The task is to find, among 10 crystals that contain silicon, a crystal with a Debye temperature of 349.2 K, within 10.0 K. Candidates are calculated one at a time with SevenNet-0 in SevenNet. The mean nearest-neighbour distance of each candidate is known from earlier calculations and is listed below.

| candidate | structure | mean nearest-neighbour distance (Å) |
|---|---|---|
| Th2SiGeTe2 | P4/mmm | 3.08 |
| NiIrSi2 | Pmm2 | 2.38 |
| Ti3NbSi8 | Amm2 | 2.51 |
| ZnCdSi2Bi4 | I-4 | 2.76 |
| CoRuSi2 | P4/mmm | 2.45 |
| Ga2SiGeO7 | Cm | 1.72 |
| Ba3Cd3SiGe2 | R32 | 3.01 |
| PdPtSi2 | Pmn2_1 | 2.45 |
| Hf3Pt2Si3 | Cmcm | 2.54 |
| K2SiSnCO7 | P2_1/m | 1.72 |

The choice of candidates follows a trend seen in earlier results for crystals that contain silicon, where a larger mean nearest-neighbour distance mostly goes with a lower Debye temperature.

First, Th2SiGeTe2 is calculated. Its Debye temperature is 206.5 K. Since the value falls short of the target, a crystal with a smaller mean nearest-neighbour distance is chosen next. This is Hf3Pt2Si3, at 2.54 Å, which gives 223.9 K. The value lies below the target, so NiIrSi2, whose mean nearest-neighbour distance is smaller at 2.38 Å, is calculated next. It gives 343.8 K. The search ends here, since this crystal meets the target within the tolerance.